Target: a Fermi velocity of 3.686 ×10⁵ m/s, within 0.200 ×10⁵ m/s, from a pool of 12 crystals that contain calcium. Each run covers one candidate, using LDA in FLEUR. Prior to these calculations, each structure was relaxed using PBEsol.

Each candidate's mean atomic mass is known beforehand and given below.

\begin{tabular}{lr}
\hline
candidate & mean atomic mass (u) \\
\hline
CaTl3 (Cu3Au type) & 163 \\
SrCa (Pmma) & 64 \\
Ca2N (R-3m) & 31 \\
CaTlBi (half-Heusler) & 151 \\
CaSi (Cmcm) & 34 \\
CaCd (R-3m) & 76 \\
SrCa (R-3m) & 64 \\
CaHgBi (half-Heusler) & 150 \\
CaPd (CsCl type) & 73 \\
SrCa (CsCl type) & 64 \\
CaZn2Ag (Heusler) & 70 \\
CaHg (CsCl type) & 120 \\
\hline
\end{tabular}

Among crystals that contain calcium, a higher mean atomic mass has mostly gone with a higher Fermi velocity in earlier results, and the search uses this as a guide.

A first run on CaHgBi yields 4.793 ×10⁵ m/s.

The value lies above the target. Next is CaHg, whose mean atomic mass of 120 u is lower, and it gives 7.718 ×10⁵ m/s.

With CaHg, the value moved away from the target despite the rule of thumb. Since mean atomic mass does not settle it alone, the search continues. With the result too high, we turn to CaSi, which has a lower mean atomic mass (34 u). Result: 3.693 ×10⁵ m/s.

That matches the target of 3.686 ×10⁵ m/s, and the search among crystals stops here.